### Selecting from crystals of space group P2/m by shear modulus

The search covers 13 crystals of space group P2/m and looks for a shear modulus of 18.7 GPa ± 3.0 GPa. Each candidate gets its own SevenNet-0 calculation in SevenNet 0.13.0. From earlier calculations, the candidates have the following volumes per atom:

```json
[
  {"candidate": "ZrW2MoN4", "volume per atom (Å³)": 10.6},
  {"candidate": "Mn2ZnCoF8", "volume per atom (Å³)": 13.0},
  {"candidate": "ZrHf3O8", "volume per atom (Å³)": 12.9},
  {"candidate": "Co4PdPt2Ir", "volume per atom (Å³)": 13.4},
  {"candidate": "TiIrRu2O8", "volume per atom (Å³)": 10.8},
  {"candidate": "TaNb3Se8", "volume per atom (Å³)": 23.5},
  {"candidate": "NaLaCd4P4", "volume per atom (Å³)": 23.3},
  {"candidate": "ZrGe2SnO8", "volume per atom (Å³)": 11.3},
  {"candidate": "TaNb3S8", "volume per atom (Å³)": 20.9},
  {"candidate": "CsRbBi2F8", "volume per atom (Å³)": 19.6},
  {"candidate": "Ni3Ag3Au2Sn4", "volume per atom (Å³)": 18.0},
  {"candidate": "Ni3Cu5", "volume per atom (Å³)": 11.4},
  {"candidate": "TaNb3O8", "volume per atom (Å³)": 12.2}
]
```

Earlier results for crystals of space group P2/m show a trend: as the volume per atom grows, the shear modulus mostly falls. This trend steers the choice of the next candidate.

The first calculation treats Mn2ZnCoF8 and yields 27.0 GPa. The value is too high. Next comes Co4PdPt2Ir, with a larger volume per atom of 13.4 Å³, and it gives 63.9 GPa. Against the rule of thumb, Co4PdPt2Ir lands further from the target. The volume per atom is clearly not the only factor. Since the value is too high, we choose CsRbBi2F8, whose volume per atom is larger at 19.6 Å³. Its result is 18.0 GPa. That is within the tolerance, so this crystal is the one sought. The search stops here.